Using LDA in VASP, we searched for the biaxial strain in the (001) plane at which ScAl2 (cubic Laves) has a mean nearest-neighbour distance of 2.796 Å, within 0.001 Å. Only 0, +1.5, +3 and +4.5 % are available as settings for the runs.

A first calculation at 0 % yields 2.790 Å. The current result is too low. Because stretching a crystal usually moves its atoms apart, the search moved to +1.5 %, which gave 2.796 Å. This is within the tolerance, and the search ends.